# Finding the biaxial strain in the (100) plane that gives YB3O6 (Ibam) the effective electron mass I want

To find the biaxial strain in the (100) plane at which YB3O6 (Ibam) has an effective electron mass of 0.89 mₑ (within 0.01 mₑ), I ran a series of r2SCAN calculations with the unnamed plane-wave code. The calculations can only be done at -2.4, -1.2, 0, +1.2 and +2.4 %, not at values in between.

The first run, at 0 %, gives 0.98 mₑ. The value is above the target. With only one run there is no way to know which direction helps, so a second calculation at +1.2 % follows and yields 1.03 mₑ. Drawing a straight line through the two most recent points puts the target near -2.2 %, so the next run is at -2.4 %, the closest setting available, and it yields 0.89 mₑ. That meets the target within the tolerance, so we can stop here.